Candidates are taken from 12 crystals that contain tin and calculated one by one with VASP 6.6.1 at the HSE06+D3 level, until one has a volume per atom within 0.4 Å³ of 16.8 Å³.

Mean atomic mass is already known for each candidate:

| candidate | mean atomic mass (u) |
|---|---|
| FeSn2C6N6 (P-3) | 30 |
| SnS2 (R-3m) | 61 |
| SnH22C16Br6N2F2 (P-1) | 18 |
| SnSeS (P3m1) | 77 |
| Pt3SnS8 (P-3m1) | 80 |
| Hf2Sn2SeS7 (P3m1) | 75 |
| PtSn3S8 (P-3m1) | 67 |
| SnS2 (P6_3mc) | 61 |
| SnH9C3I (P2_1/m) | 21 |
| AlSnPS (P3m1) | 52 |
| PtSnS4 (P2/m) | 74 |
| SnSe2 (P6_3mc) | 92 |

Among crystals that contain tin, a higher mean atomic mass has mostly gone with a larger volume per atom in earlier results, and the search uses this. First calculated: Pt3SnS8, with a volume per atom of 19.9 Å³. Above target. A candidate with a lower mean atomic mass is taken: SnS2 (P6_3mc), mean atomic mass = 61 u, giving 23.4 Å³. The result for SnS2 (P6_3mc) moved away from the target, contrary to the rule of thumb. Mean atomic mass is therefore not the only factor. Since the value is above the target, FeSn2C6N6 is chosen for its lower mean atomic mass (30 u). Result: 16.6 Å³. The result matches 16.8 Å³, so this crystal is the one sought. The search ends after three runs.